Using LAK in VASP, the Fermi velocity of LuAu (CsCl type) is calculated at several values of the biaxial strain in the (001) plane until it comes to 7.627 ×10⁵ m/s, within 0.020 ×10⁵ m/s. The available settings are 0, +1, +2 and +3 %. Runs at other values are not possible.

We start at 0 % and obtain 7.967 ×10⁵ m/s. Next run: +1 %, which gives 7.857 ×10⁵ m/s. It was chosen because the first run used a setting at one end of the range and gave too high a value, so all remaining candidates lie on one side. Drawing a straight line through the last two points puts the target near +3.1 %. We run at +3 %, the closest setting, and get 7.634 ×10⁵ m/s. This is within the tolerance, so the search stops here.